Share of Se replaced by S as a handle on the band gap of GeSe2 (Fdd2)

For GeSe2 (Fdd2), we want the share of Se replaced by S that gives a band gap of 1.77 eV within 0.05 eV. Calculations with PBEsol in the unnamed code settle this. Only the settings 0, 25, 41.7, 75 and 100 % are available for runs.

We start at 100 % and obtain 2.36 eV. An extreme setting was used first, and the result was too high. The remaining candidates all lie on one side of it. Next is 41.7 %, with a result of 1.68 eV. Since the target falls between the runs at 41.7 % and 100 %, the next run is at 75 %, in between. The result is 1.91 eV. Between 41.7 % and 75 % the result crosses the target of 1.77 eV, yet neither setting is close enough. The best we can offer is 41.7 %, which gives 1.68 eV. Interpolating linearly between the two gives an estimate of about 55 %.

The runs described above are listed here in the sequence in which they were done.

| share replaced (%) | band gap (eV) |
|---|---|
| 100 | 2.36 |
| 41.7 | 1.68 |
| 75 | 1.91 |